Adjusting biaxial strain in the (001) plane in VC (rock salt) until the in-plane stress matches the target

I am searching for the biaxial strain in the (001) plane that brings the in-plane stress of VC (rock salt) to 4.8 GPa, within 1.0 GPa. Each run is a PET-MAD-S 1.6 calculation in UPET. The settings open to me are -1.6, -0.8, +0.8 and +1.6 %, and nothing else.

First setting tried: -1.6 %. Result: -11.3 GPa. So far the result is too low. I know that more stretching needs more tensile stress, so the next setting to try was -0.8 %. It gave -5.4 GPa.

Drawing a straight line through the last two points puts the target near +0.58 %. At +0.8 %, the nearest available, the result is 4.7 GPa. This is within tolerance, so the search ends after three runs.